Among 11 crystals of space group Amm2, one with a maximum zone-centre phonon frequency without LO shift of 281 cm⁻¹ to within 20 cm⁻¹ was sought. Candidates were calculated one at a time with PET-OMat-S in UPET.

Earlier calculations provide the bulk modulus of each candidate, as given in the table below.

```json
[
  {"candidate": "V2SiGe3", "bulk modulus (GPa)": 141},
  {"candidate": "Mn2Fe5Co", "bulk modulus (GPa)": 164},
  {"candidate": "FeCo2NiB4", "bulk modulus (GPa)": 279},
  {"candidate": "Zr3HfCN3", "bulk modulus (GPa)": 235},
  {"candidate": "Hf3CoNi2P3", "bulk modulus (GPa)": 179},
  {"candidate": "CoPd3Ge2", "bulk modulus (GPa)": 130},
  {"candidate": "Cr2WB3", "bulk modulus (GPa)": 287},
  {"candidate": "YIrC2", "bulk modulus (GPa)": 170},
  {"candidate": "HfNbSi4", "bulk modulus (GPa)": 140},
  {"candidate": "WGeO5", "bulk modulus (GPa)": 166},
  {"candidate": "PdPtSi", "bulk modulus (GPa)": 184}
]
```

Earlier results for crystals of space group Amm2 show that those with a higher bulk modulus mostly have a higher maximum zone-centre phonon frequency without LO shift. This trend guided the choice of candidates.

For Cr2WB3, the first candidate, the result is 856 cm⁻¹. Too high. A crystal with a lower bulk modulus is chosen, PdPtSi (184 GPa), and gives 374 cm⁻¹. A straight line through the last two results puts the target at a bulk modulus of about 164 GPa. Of the remaining candidates, Mn2Fe5Co comes nearest (164 GPa) and gives 312 cm⁻¹. As the value is above the target, V2SiGe3 is chosen next for its lower bulk modulus of 141 GPa, and it gives 292 cm⁻¹. The search thus ends with this crystal, which meets the target within the tolerance.